# Band gap of GaInS2 (P-6m2) as a function of biaxial strain in the (0001) plane

This section determines the biaxial strain in the (0001) plane at which the band gap of GaInS2 (P-6m2) reaches 0.50 eV, within 0.04 eV, using PBE+D3(BJ) calculations in VASP. Calculations are available only at the settings 0, +1.5, +3 and +4.5 %.

The opening run is made at 0 % and gives 1.05 eV. The value from the first run, made at the end of the available range, is too high. The search accordingly moves to the settings that remain on one side, beginning with +3 %, which gives 0.51 eV. This satisfies the tolerance, which concludes the search.